Which of these 10 crystals of space group P3m1 has a transverse speed of sound of 2.4 km/s, to within 0.1 km/s? We find out by calculating candidates one after another with CHGNet 0.3.0 in the chgnet package. We already have the volume per atom of every candidate from earlier calculations. The table sums it up.

| candidate | volume per atom (Å³) |
|---|---|
| InAlSb2 | 33.161 |
| Cs2KScV2O8 | 18.029 |
| Cd5CoO6 | 16.253 |
| ZnSiN2 | 10.793 |
| GaInAs2 | 26.639 |
| MgCuO2 | 11.866 |
| MgZn2O3 | 12.370 |
| MgCo2O3 | 12.265 |
| FeCuSO | 15.195 |
| Mg5CoO6 | 12.305 |

Within crystals of space group P3m1, the transverse speed of sound is mostly lower when the volume per atom is larger, based on earlier results. We lean on that here.

We start with FeCuSO. Its transverse speed of sound is 1.0 km/s. We fell short, so the next pick has a smaller volume per atom. That is MgCuO2, with 11.866 Å³, giving 2.1 km/s. A straight line through the last two results puts the target at a volume per atom of about 10.958 Å³. Of the crystals left, ZnSiN2 comes nearest, at 10.793 Å³, and it gives 3.2 km/s. That wraps up the search. Going by the results so far and the rule we used to guide it, the crystal we want should have a volume per atom between 10.793 Å³ and 11.866 Å³, but none of the untried candidates falls in that range. The closest result was MgCuO2's, at 2.1 km/s.